For 9 crystals that contain germanium, the aim was to find one with a maximum zone-centre phonon frequency without LO shift of 220.8 cm⁻¹, within 5.0 cm⁻¹. The maximum zone-centre phonon frequency without LO shift was obtained one candidate at a time, with PET-MAD-S 1.6 in UPET.

For each candidate the mean nearest-neighbour distance was known beforehand from earlier calculations, as shown in the following table.

| candidate | mean nearest-neighbour distance (Å) |
|---|---|
| Ti3SiGe2 (P6_3/mmc) | 2.5653 |
| Si3Ge4Sn3 (Cm) | 2.5000 |
| Li2WGeSe6 (R3) | 2.4681 |
| HfSiGe2 (P3m1) | 2.4631 |
| Hf4Si3Ge (P2/m) | 2.7019 |
| HfAgGe (I4/mmm) | 2.7065 |
| GePb2C (Pmn2_1) | 2.4158 |
| CuIrGe2 (Pnnm) | 2.5218 |
| SiGe2Sn3 (Cm) | 2.5407 |

Earlier results for crystals that contain germanium show that those with a larger mean nearest-neighbour distance mostly have a lower maximum zone-centre phonon frequency without LO shift, and this was used to guide the choice of candidates.

The first candidate taken was HfSiGe2, and its maximum zone-centre phonon frequency without LO shift came out as 379.9 cm⁻¹. To bring the result down, Hf4Si3Ge was taken next, as its mean nearest-neighbour distance of 2.7019 Å is larger. It gave 360.1 cm⁻¹. The result exceeded the target, and HfAgGe, whose mean nearest-neighbour distance was 2.7065 Å, was chosen for its larger mean nearest-neighbour distance. It gave 217.6 cm⁻¹. This crystal is therefore the one that was looked for, and the search was ended there.